Calculations with PBE+D3(BJ) in the unnamed code determine the strain along [1-100] under uniaxial stress that brings the transverse strain of VMoTe2S2 (P3m1) to -0.285 % within 0.030 %. Of all settings, only -1.5, -0.75, +0.75 and +1.5 % can be used for runs.

Run 1 at +0.75 %: -0.122 %. Current value: too high. Because a crystal that is stretched in one direction usually shrinks across it, the search moves to +1.5 % and obtains -0.271 %. The search is complete after two runs, as this result lies within tolerance.